This search asks at which pressure LaFeAsO (P4/nmm) reaches a lattice parameter c of 8.485 Å, within 0.010 Å. VASP with r2SCAN supplies the values. Only the settings 0, 1.5, 3 and 6 GPa are available for a run, and the search stays within them.

We start at 1.5 GPa and obtain 8.560 Å.
At this point the value is too high. The next run uses 6 GPa, because pressure usually shortens the lattice parameters, and it gives 8.349 Å.
A linear estimate from the last two runs puts the target near 3.1 GPa. We run the nearest available setting, 3 GPa, and obtain 8.487 Å.
This meets the target of 8.485 Å within the tolerance, after three runs in total.